The question for this entry: at which pressure does the volume per atom of In2AsP (P-4m2) reach 27.03 Å³, within 0.04 Å³? We answer it with GFN1-xTB calculations in tblite 0.8.0. The setup allows runs at 0, 0.5, 1 and 2 GPa and at nothing in between.

A first calculation at 0 GPa yields 27.25 Å³.

The value so far is too high. Since pressure lowers the volume per atom, the next setting to try is 1 GPa, which gives 26.81 Å³.

A straight line through the last two runs reaches the target at about 0.50 GPa. The nearest setting we can use is 0.5 GPa, and it gives 27.03 Å³.

That is within the tolerance, so the search ends here.

The table below collects every run mentioned so far, kept in the order it was carried out.

| pressure (GPa) | volume per atom (Å³) |
|---|---|
| 0 | 27.25 |
| 1 | 26.81 |
| 0.5 | 27.03 |